Among 9 single layers, the aim is to find one with an electron affinity of 4.1 eV, within 0.1 eV, by calculating the electron affinity with LDA in GPAW for one candidate after another. The structures used here had been relaxed beforehand with r2SCAN+D3(BJ).

Values of the band gap for all candidates are available from earlier calculations and appear below.

```
candidate  band gap (eV)
HgPbTe2            0.474
BiSb3Se6           0.516
MgI2               3.827
Bi2S3              0.956
ZrHfSe3S           0.451
ZrPbBr6            2.648
HfTiSe2S2          0.000
PtSnS4             1.093
WMo3S8             1.685
```

Earlier results for single layers show that those with a larger band gap mostly have a smaller electron affinity, which guides the choice among these candidates. For ZrHfSe3S, the first candidate, the result is 5.5 eV. Next, because the value is too high, comes ZrPbBr6, whose band gap of 2.648 eV is larger. Its result is 4.5 eV. By a linear estimate from the last two results, the target corresponds to a band gap of about 3.527 eV. The closest remaining candidate, MgI2 at 3.827 eV, gives 2.9 eV. No crystal was found. According to the guiding rule and the values computed so far, the wanted structure should have a band gap between 2.648 eV and 3.827 eV, but no untried candidate has a value in that range. The closest result was the 4.5 eV obtained for ZrPbBr6.